The shear strain between [010] and [100] is to be found at which AlB2N3 (Cm) has a band gap of 2.76 eV, within 0.01 eV. Calculations are done with PW91 in GPAW 26.7.0. A separate rev-vdW-DF2 relaxation preceded these calculations. The available settings are limited to 0, +1.2, +2.4 and +3.6 %.

First, +3.6 % is tried, giving 2.54 eV. An extreme setting was used first and produced a result below the target. Only one side of the range is left to search. +2.4 % gave 2.61 eV. A straight line through the two latest results meets the target at about -0.2 %. The setting 0 % is taken as nearest and gives 2.76 eV. The target of 2.76 eV is met within the tolerance. The search is complete after three runs.

A summary of every run is given below, in the order of execution.

```
strain (%)  band gap (eV)
3.6                  2.54
2.4                  2.61
0                    2.76
```